We calculate the maximum zone-centre phonon frequency without LO shift of 11 crystals of space group Pmn2_1 one after the other with PET-OMat-S in UPET 0.3.1, until a value lies within 30 cm⁻¹ of 880 cm⁻¹. The candidates and their volumes per atom, as obtained in earlier calculations, are as follows.

| candidate | volume per atom (Å³) |
|---|---|
| PtIrSi2 | 14.889 |
| Ni4SiGe3 | 13.267 |
| CaPbH4 | 13.115 |
| TiSiN | 12.330 |
| MgCuO2 | 11.977 |
| Pt2SiGe | 16.067 |
| Pt2GePb | 19.433 |
| ZrTiSi2 | 16.376 |
| Ru2B3C | 8.808 |
| Ga4CuAu | 17.311 |
| ScVSi2 | 15.480 |

The search draws on a trend seen earlier for crystals of space group Pmn2_1: a larger volume per atom mostly comes with a lower maximum zone-centre phonon frequency without LO shift.

We start with Pt2GePb: 217 cm⁻¹.

Too low. Next is MgCuO2, whose volume per atom is smaller at 11.977 Å³. Result: 547 cm⁻¹.

Since the value is below the target, the next candidate has a smaller volume per atom: Ru2B3C at 8.808 Å³, giving 881 cm⁻¹.

Result: Ru2B3C, with 881 cm⁻¹, meets the target of 880 cm⁻¹.